# Matching a target formation energy among crystals that contain lead

Candidates from a set of 14 crystals that contain lead are calculated one at a time with LAK in VASP, until one shows a formation energy of −2.718 eV/atom within 0.080 eV/atom.

For each candidate, the volume per atom is known from earlier calculations and appears in the table below.

| candidate | structure | volume per atom (Å³) |
|---|---|---|
| PbTiO3 | P4mm | 13.775 |
| ZnPbS2 | R-3m | 21.997 |
| ScPb2BiO6 | Amm2 | 15.059 |
| Ti2SnPbO6 | P4mm | 14.013 |
| PbTiO3 | cubic perovskite | 12.528 |
| ZnPbP2 | P-4m2 | 25.157 |
| ZrPb2O4 | I4/mmm | 16.281 |
| Sr2SnPbO6 | Fm-3m | 14.550 |
| SrPt2PbO6 | P-6m2 | 14.582 |
| Pb2O3 | P2_1/c | 16.150 |
| ZrAl2PbO6 | R32 | 10.708 |
| TiSnPb2O6 | R3m | 13.345 |
| Hf2TiSnPb4O12 | I4mm | 13.987 |
| Ti4AlPbC2 | P-6m2 | 15.135 |

In earlier results for crystals that contain lead, the formation energy is mostly higher where the volume per atom is larger. This guides which candidate we examine next.

Starting with Hf2TiSnPb4O12, we find a formation energy of −2.585 eV/atom.

To bring the value down, we select TiSnPb2O6, whose volume per atom of 13.345 Å³ is smaller, and obtain −2.207 eV/atom.

Here TiSnPb2O6 breaks the expected trend, ending further from the target, and volume per atom therefore cannot decide alone. The search continues. Being above the target, this points to a crystal with a smaller volume per atom, and ZrAl2PbO6, at 10.708 Å³, yields −2.834 eV/atom.

A linear estimate from the last two points suggests a volume per atom near 11.196 Å³. The closest remaining candidate is PbTiO3 (cubic perovskite), at 12.528 Å³, giving −2.653 eV/atom.

This crystal is the one sought, and the search ends.